Using PBE in VASP 6.6.1, we search for the pressure that gives TiPbN2 (R-3m) a volume per atom of 12.93 Å³, within 0.03 Å³. The settings available for the runs were 0, 2, 4, 6 and 8 GPa, and no others.

At 0 GPa, the first calculation gives 13.25 Å³. The value so far is too high. Since pressure lowers the volume per atom, the next setting should lie on the side that corrects this, so we try 2 GPa, which gives 13.09 Å³. The straight line through the last two points meets the target at roughly 4.0 GPa. At 4 GPa, the closest available setting, the result is 12.93 Å³. Since the result now agrees with the target within the tolerance, no further runs are needed.